Our task is to locate the biaxial strain in the (0001) plane that brings the in-plane stress of HfSnS4 (P3m1) to 3.0 GPa, within 0.3 GPa, by means of PBE+D3(BJ) calculations in GPAW 26.7.0. Only the settings -2, -1, +1 and +2 % may be used for runs. Intermediate values are not accessible.

We begin at +1 %, which yields 1.5 GPa. As the value found so far is too low and more stretching needs more tensile stress, the search continues with +2 %. The result at this setting is 2.9 GPa. The result is within the tolerance, so the target of 3.0 GPa is met and no further runs are needed.